A minimum optical phonon frequency of 114.01 cm⁻¹ is wanted, within 3.00 cm⁻¹. The candidates are 10 crystals of space group Cc. Each is calculated in turn, with PET-OMAD-S in UPET.

The mean nearest-neighbour distance of each candidate is known from earlier calculations. The values are listed below.

| candidate | mean nearest-neighbour distance (Å) |
|---|---|
| Al2GaAs3 | 2.457 |
| Ga2InP3 | 2.383 |
| Al2S3 | 2.226 |
| CuGe2As3 | 2.365 |
| GaInS3 | 2.291 |
| AlGaInN3 | 1.946 |
| TaNb2P3 | 2.514 |
| Si3Ge3N8 | 1.762 |
| BaSbCl | 2.898 |
| In2S3 | 2.459 |

Earlier results for crystals of space group Cc show that those with a larger mean nearest-neighbour distance mostly have a lower minimum optical phonon frequency. This is used to guide the choice.

First, BaSbCl is calculated. The result is 25.17 cm⁻¹. The result is too low. A smaller mean nearest-neighbour distance is therefore sought. Al2S3 is chosen (2.226 Å), and it gives 77.76 cm⁻¹. The last two results are joined by a straight line. It meets the target near a mean nearest-neighbour distance of 1.763 Å. So Si3Ge3N8 is taken, at 1.762 Å, and gives 124.04 cm⁻¹. The target is placed at a mean nearest-neighbour distance of about 1.863 Å by a straight line. The nearest candidate left is AlGaInN3, with 1.946 Å. It gives 115.47 cm⁻¹. The target of 114.01 cm⁻¹ is met by this crystal. The search stops here.